The target is a lattice parameter c of 11.553 Å for ReSnSe4 (P-3m1), within 0.020 Å. The setting to vary is pressure. Each run uses rev-vdW-DF2 in VASP 6.6.1. The settings at which a calculation may be performed are restricted to 0, 0.5, 1, 1.5 and 2 GPa.

Start at 2 GPa. The result is 11.404 Å.

So far the result was too low. It is known that pressure usually shortens the lattice parameters. That pointed to 1.5 GPa as the next setting. The run gave 11.476 Å.

A linear estimate from the last two runs points to about 0.97 GPa. The run at 1 GPa is the nearest possible. Its value is 11.558 Å.

This result is within the tolerance. In total the search used three runs.